The question to be answered is which of 11 crystals of space group C2 that contain sulfur has a bulk modulus of 74 GPa, within 2 GPa. The bulk modulus is calculated for one candidate at a time with PET-OMat-S in UPET 0.3.1. The table below lists the volume per atom of the candidates, taken from earlier calculations.

```
candidate,volume per atom (Å³)
In2Cu2SeS3,22.6
Ga2Cu2SeS3,19.9
In2Cu2TeS3,23.8
Cu6TeSCl2,18.4
NaFeP2S7,24.6
InTlCu2Se2S2,24.1
In2SeS2,24.2
ScAlCdTe2S2,30.7
CoCu2SnS4,19.8
Ti2FeSeS2,15.6
Cu6HS2Cl,14.4
```

For crystals of space group C2 that contain sulfur, earlier results indicate that the bulk modulus is mostly lower where the volume per atom is larger. This trend is used in choosing the next candidate.

For ScAlCdTe2S2, taken first, the bulk modulus comes out as 25 GPa.

A value below the target calls for a crystal with a smaller volume per atom. The choice falls on Ga2Cu2SeS3 (19.9 Å³), which yields 71 GPa.

A straight line through the last two results puts the target at a volume per atom of about 19.2 Å³. Of the remaining candidates, CoCu2SnS4 comes nearest (19.8 Å³), and it gives 73 GPa.

This crystal meets the target within the tolerance, and no further candidates are examined after three runs.